Searching crystals that contain aluminium for a crystal with a chosen formation energy

The task is to pick out, among 10 crystals that contain aluminium, one with a formation energy of -0.583 eV/atom, within 0.030 eV/atom. Each candidate is calculated in turn with r2SCAN in GPAW.

What earlier calculations tell us about the mean nearest-neighbour distance of the candidates is summarised in this table.

```
candidate       structure  mean nearest-neighbour distance (Å)
Al2GaAs3               Cm                                2.458
LiAlGe       half-Heusler                                2.592
AlBiO3                R3c                                1.953
Al3GaSbAs3           Amm2                                2.488
AlCuSeS              Pmm2                                2.315
HfAl3              I4/mmm                                2.815
Al2GaAsP2            Imm2                                2.386
Al5InSb2As4            Pm                                2.515
Al4SbAs3            P-43m                                2.500
GaAl3N4             Pm-3m                                2.051
```

Past results for crystals that contain aluminium suggest that a larger mean nearest-neighbour distance mostly comes with a higher formation energy. The search leans on that tendency when picking candidates.

The search starts with Al3GaSbAs3, which gives -0.465 eV/atom. The value lies above the target. A smaller mean nearest-neighbour distance is needed, and Al2GaAs3, with 2.458 Å, gives -0.575 eV/atom. With that, the target of -0.583 eV/atom is met within the tolerance, and the search has found its crystal after two runs.